At which strain along [11-20] under uniaxial stress does the transverse strain of Bi2S3 (R-3m) reach 0.490 %, within 0.100 %? Calculations with CHGNet 0.3.0+D3(BJ) in the chgnet package answer this. Runs are available only at -2, -1, +1 and +2 %.

The search starts at −2 %, which gives 1.002 %.

So far the value was too high. The next setting, +1 %, lies on the side indicated by the fact that a crystal that is stretched in one direction usually shrinks across it. Its result was −0.488 %.

A straight line through the last two runs reaches the target at about −1.0 %. The nearest available setting, −1 %, gives 0.506 %.

The value is close enough to the target, so no further run is needed. The search took three runs.